Finding the pressure that gives CaTe (rock salt) the wanted elastic constant C11

At what pressure does the elastic constant C11 of CaTe (rock salt) come to 110.38 GPa, to within 0.80 GPa? I looked for it with PBEsol, run in Quantum ESPRESSO 7.5. At the moment the only settings I can compute are 0, 0.5, 1 and 1.5 GPa.

At 0.5 GPa, the first result is 99.88 GPa. That lies below the target. A second run at 0 GPa was needed to find the direction. It gives 94.56 GPa. From the last two runs, a linear estimate gives about 1.49 GPa. The closest available choice is 1.5 GPa. The result there is 110.09 GPa. That is close enough to the target of 110.38 GPa, and I stopped there.

I have put every run in the table below, in order.

```
pressure (GPa)  C11 (GPa)
0.5                 99.88
0                   94.56
1.5                110.09
```